**Screening films with (100) faces by ionisation energy**

I looked for a crystal among 9 films with (100) faces with an ionisation energy of 5.932 eV within 0.090 eV, calculating one candidate at a time with PBEsol in GPAW. Structure relaxation was done earlier, with PBE. The band gap for each candidate, from earlier calculations:

| candidate | crystal structure | film | band gap (eV) |
|---|---|---|---|
| HfSiSe(100) | P4/nmm | 7.1 Å | 0.201 |
| SrAgSeF(100) | P4/nmm | 10.5 Å | 0.623 |
| ZrHfTi2O8(100) | I-4m2 | 3.4 Å | 3.128 |
| Si2GeC(100) | Pmn2_1 | 8.4 Å | 0.323 |
| Ga2SbAsP2(100) | Imm2 | 5.9 Å | 0.337 |
| YTaO4(100) | I-4m2 | 8.0 Å | 3.510 |
| ZrGeO4(100) | I-4m2 | 5.8 Å | 2.499 |
| CsClO3(100) | Pmn2_1 | 6.6 Å | 5.243 |
| CdSO4(100) | Pmn2_1 | 9.9 Å | 2.505 |

Earlier results for films with (100) faces show that those with a larger band gap mostly have a higher ionisation energy. I used this to choose the candidates. First candidate: ZrHfTi2O8(100), giving 7.031 eV. Too high. I moved to a smaller band gap with SrAgSeF(100) (0.623 eV), which gives 3.838 eV. The last two results give a linear estimate of about 2.266 eV for the band gap. Among the remaining candidates, ZrGeO4(100) is nearest at 2.499 eV. It gives 6.411 eV. The search is finished without a match. Going by the results so far and the rule that guided the search, the band gap of the wanted crystal should lie between 0.623 eV and 2.499 eV, and none of the untried candidates lies in that range. The closest result was that of ZrGeO4(100), at 6.411 eV. This took three runs in total.